# A worked example: biaxial strain in the (001) plane and the volume per atom of CoNi2RuSi8 (Cmmm)

Here we search for one setting. What biaxial strain in the (001) plane brings the volume per atom of CoNi2RuSi8 (Cmmm) to 13.87 Å³? We accept any result within 0.01 Å³. The runs use UPET with PET-OMat-S. Runs are possible at 0, +0.75, +1.5 and +2.25 %, and at no other setting.

Our starting point is +1.5 %. There the value is 13.81 Å³. So far the value is too low. Since stretching a crystal usually gives it more volume, the search moves to +2.25 %. That run gives 13.87 Å³. That is within the tolerance, so the search ends.